# HfNbC2 (P4/mmm): reaching a set minimum optical phonon frequency by adjusting biaxial strain in the (100) plane

The aim of this search is the biaxial strain in the (100) plane that brings the minimum optical phonon frequency of HfNbC2 (P4/mmm) to 176.19 cm⁻¹ within 1.00 cm⁻¹. All runs use PBE in SIESTA 5.4.2. My runs are restricted to -1.6, -0.8, 0, +0.8 and +1.6 %.

At +0.8 % I get 179.48 cm⁻¹. The result lies above the target. To find out which way to go, I added a run at -0.8 %, with a result of 187.98 cm⁻¹. Drawing a straight line through the last two results, I estimate the target at roughly +1.42 %. I ran the closest available setting, +1.6 %, and got 174.27 cm⁻¹. I found no setting that works. The target of 176.19 cm⁻¹ falls between the results for +0.8 % and +1.6 %, and there is no available setting between these two. Both results miss the tolerance. The closest is +1.6 %, at 174.27 cm⁻¹. Interpolating linearly, I estimate that the target would be reached at about +1.31 %.